At what pressure does Ba2LaTaO6 (R-3) reach a lattice parameter c of 14.517 Å, within 0.040 Å? I addressed this with a series of PBE calculations in Quantum ESPRESSO. Calculations can be carried out only at the following settings: 0, 4, 8 and 16 GPa.

I started the search at 16 GPa, which gave 14.182 Å. It is known that pressure usually shortens the lattice parameters. As my value so far was too low, I moved to 4 GPa, where the calculation gave 14.718 Å. A linear estimate from the last two runs places the target near 8.5 GPa. I therefore ran at 8 GPa, the closest setting available, and obtained 14.529 Å. With this value inside the tolerance, I stopped the search after three runs in total.